Calculations with r2SCAN in VASP are used to find the biaxial strain in the (001) plane at which ScH2 (fluorite) has a maximum zone-centre phonon frequency without LO shift of 1213 cm⁻¹, to within 1 cm⁻¹. The choice is limited to 0, +1, +2 and +3 %, because runs were possible only at these settings.

A first run at 0 % results in 1228 cm⁻¹.

With the first run at the limit of the range and its value too high, only the settings on the far side were left to try. +2 % came next and gave 1213 cm⁻¹. The result lies close enough to 1213 cm⁻¹ to count as a match, and the search stopped here.